Finding the biaxial strain in the (0001) plane that gives TiSi3C4 (P3m1) a chosen volume per atom

The question here is which biaxial strain in the (0001) plane brings the volume per atom of TiSi3C4 (P3m1) to 11.013 Å³, with a tolerance of 0.020 Å³. The runs were done with PET-MAD-S 1.6+D3(BJ) in UPET. Keep in mind that runs can be done only at -0.8, 0, +0.8 and +1.6 %.

Our first run is at +1.6 %. It yields 11.165 Å³.

Our value is too high. It is known that stretching a crystal usually gives it more volume. Following that, we try +0.8 % and obtain 11.015 Å³.

This meets the target of 11.013 Å³ within the tolerance, so no further runs are needed. In total the search took two runs.